Finding the pressure that gives Ge2As2Te5 (P-3m1) a desired lattice parameter a

This section seeks the pressure at which Ge2As2Te5 (P-3m1) attains a lattice parameter a of 4.128 Å, to within 0.002 Å, using rev-vdW-DF2 as implemented in VASP. Calculations are available only at 0, 0.5, 1 and 2 GPa, so the answer can be given only in terms of these settings.

Starting at 0.5 GPa, the first run returns 4.139 Å.

The value obtained so far is too high, and since pressure usually shortens the lattice parameters, the next run was placed at 1 GPa, which gave 4.128 Å. This falls within the tolerance around the target of 4.128 Å, so the search closes after two runs.